**Searching crystals of space group I-42m that contain carbon for a given band gap**

Among 8 crystals of space group I-42m that contain carbon, I searched for a band gap of 1.1 eV within 0.1 eV, running PBEsol in VASP 6.6.1 for one candidate at a time.

The volume per atom of each candidate is known from earlier calculations:

```
candidate     volume per atom (Å³)
Mg2Sc2GaInC4                15.137
NiP4C3                      11.205
SiGe2C5                      9.740
In4CN2O                     15.902
Si7C                        17.071
Al4CN2O                     10.851
Al4SeCN2                    13.154
Al4CSN2                     12.624
```

The choice is guided by earlier results for crystals of space group I-42m that contain carbon, where a larger volume per atom mostly came with a smaller band gap.

1. The calculated band gap of Si7C, the first candidate, is 0.2 eV.
2. Too low. Moving to a smaller volume per atom, I ran Al4SeCN2 (volume per atom 13.154 Å³) and got 0.3 eV.
3. Since the value is too low, a smaller volume per atom is needed. SiGe2C5, with 9.740 Å³, gives 1.1 eV.

That is close enough to 1.1 eV to be within the tolerance, so this crystal is the one sought.